Among 13 crystals of the Cu3Au type that contain silver, we look for a transverse speed of sound of 1.742 km/s, give or take 0.070 km/s. The candidates are calculated one after another using PET-OMat-S in UPET. The table below lists the volume per atom for every candidate, taken from earlier calculations.

<table>
<tr><th>candidate</th><th>volume per atom (Å³)</th></tr>
<tr><td>CoAg3</td><td>16.404</td></tr>
<tr><td>Ag3Pt</td><td>17.030</td></tr>
<tr><td>AgMo3</td><td>15.903</td></tr>
<tr><td>CaAg3</td><td>21.383</td></tr>
<tr><td>InAg3</td><td>19.001</td></tr>
<tr><td>NiAg3</td><td>15.960</td></tr>
<tr><td>CuAg3</td><td>16.376</td></tr>
<tr><td>AgAu3</td><td>17.878</td></tr>
<tr><td>Cu3Ag</td><td>13.313</td></tr>
<tr><td>AgRu3</td><td>14.628</td></tr>
<tr><td>Ti3Ag</td><td>17.164</td></tr>
<tr><td>AgRh3</td><td>14.872</td></tr>
<tr><td>Fe3Ag</td><td>13.401</td></tr>
</table>

We let earlier results for crystals of the Cu3Au type that contain silver guide the choice. In those, the ones with a larger volume per atom mostly have a lower transverse speed of sound.

The first candidate is CaAg3, with a transverse speed of sound of 1.097 km/s. The value falls short, so we look for a smaller volume per atom. InAg3 has 19.001 Å³ and gives 1.127 km/s. Too low. We move to Ag3Pt, whose volume per atom is smaller at 17.030 Å³, and get 1.684 km/s. That lies close enough to 1.742 km/s, so this is the crystal the search was meant to find.